The aim here is a minimum direct gap of 1.09 eV for SnSe2 (CdI2 type), to within 0.03 eV, by adjusting the strain along [1-100] under uniaxial stress. Each trial is a calculation with PBE in FLEUR. The crystal structures used here had been relaxed beforehand with a different method, PBE+D3(BJ). It helps to keep in mind that the calculations cover just -3, -1.5, 0, +1.5 and +3 %, and nothing beyond these settings.

We begin at 0 %, which gives 0.82 eV. The value is below the target, but from one run we cannot yet tell which way the setting should change. A second run at +1.5 % gives 0.67 eV. A straight line through the last two runs reaches the target at about -2.7 %. The nearest available setting is -3 %, which gives 1.07 eV. This result is within the tolerance, which brings the search to an end.